## Surface energy among films with (111) faces

The question addressed here is which of 11 films with (111) faces has a surface energy of 0.611 J/m², within 0.060 J/m². The surface energy is calculated for one candidate at a time with EAM in LAMMPS 22 Jul 2025.

The table below lists the mean nearest-neighbour distance of every candidate, taken from earlier calculations.

| candidate | crystal structure | film | mean nearest-neighbour distance (Å) |
|---|---|---|---|
| Ta(111) | bcc | 4.7 Å | 2.63 |
| CuAu3(111) | Cu3Au type | 6.9 Å | 2.70 |
| FePd3(111) | Cu3Au type | 4.5 Å | 2.64 |
| Au3Pd(111) | Cu3Au type | 9.3 Å | 2.77 |
| Nb(111) | bcc | 8.5 Å | 2.68 |
| Pd(111) | fcc | 6.8 Å | 2.70 |
| Fe3Ni(111) | Cu3Au type | 8.0 Å | 2.45 |
| AlCu3(111) | Cu3Au type | 4.3 Å | 2.52 |
| Au3Pt(111) | Cu3Au type | 7.0 Å | 2.80 |
| TaCo3(111) | Cu3Au type | 10.5 Å | 2.55 |
| W(111) | bcc | 13.8 Å | 2.68 |

Among films with (111) faces, previous calculations indicate that a larger mean nearest-neighbour distance generally accompanies a lower surface energy. The search is directed accordingly. For Ta(111), the first candidate, the surface energy is found to be 2.551 J/m². Since the value exceeds the target, the search turns to a crystal with a larger mean nearest-neighbour distance, namely Au3Pt(111) (2.80 Å). The result is 0.619 J/m². The value lies within the tolerance of the target, and the crystal sought has been identified after two runs.